The question here is what strain along [100] under uniaxial stress brings the volume per atom of Zr3HfSe8 (C2/m) to 26.59 Å³, to within 0.03 Å³. Calculations with PET-OMat-S in UPET answer it. For this check, the available settings are -1.2, 0, +1.2 and +2.4 %, so the answer has to come from one of those.

First run at 0 %: 26.39 Å³. The value so far is too low. Since stretching a crystal usually gives it more volume, the next run goes to +2.4 %, which gives 26.82 Å³. A straight line through the last two runs reaches the target at about +1.1 %. The nearest available setting is +1.2 %, which gives 26.60 Å³. That meets the target of 26.59 Å³ within the tolerance. The search is finished.